# Finding the isotropic strain that gives ScAl3 (Cu3Au type) the wanted shortest interatomic distance

The task is to find the isotropic strain that brings the shortest interatomic distance of ScAl3 (Cu3Au type) to 2.80 Å, within 0.01 Å, using r2SCAN in the unnamed code. Before guessing, remember that the setting can only be -3.47, 0, +0.62, +4.29 and +4.86 %, because those are the runs we are able to do.

We start at +4.29 % and get 3.01 Å. Here is the reasoning. The value is too high, and stretching the lattice lengthens the bonds. Following that, we pick +0.62 % and get 2.91 Å. Put a straight line through the last two results and it crosses the target around -3.42 %. The closest setting on offer is -3.47 %, which gives 2.79 Å. Here the result is inside the tolerance, and the search is done after three runs.